Finding the pressure at which TaWMo2Si8 (Cmm2) reaches a target lattice parameter b

This search targets a lattice parameter b of 7.9073 Å (within 0.0030 Å) for TaWMo2Si8 (Cmm2) by varying the pressure. All runs use PBE+rVV10L in VASP. The settings available to me were 0, 1.5, 3 and 6 GPa, and I have no results in between.

I start at 0 GPa and obtain 7.9381 Å. At this point my result was too high. It is known that pressure usually shortens the lattice parameters, so the next setting I chose was 1.5 GPa, and it yielded 7.9217 Å. From a linear estimate based on the last two runs, I expect the target near 2.8 GPa. I run the closest available setting, 3 GPa, and obtain 7.9060 Å. This is close enough to 7.9073 Å to meet the tolerance, and I stopped there.

The following table collects these runs in the order I made them.

| pressure (GPa) | b (Å) |
|---|---|
| 0 | 7.9381 |
| 1.5 | 7.9217 |
| 3 | 7.9060 |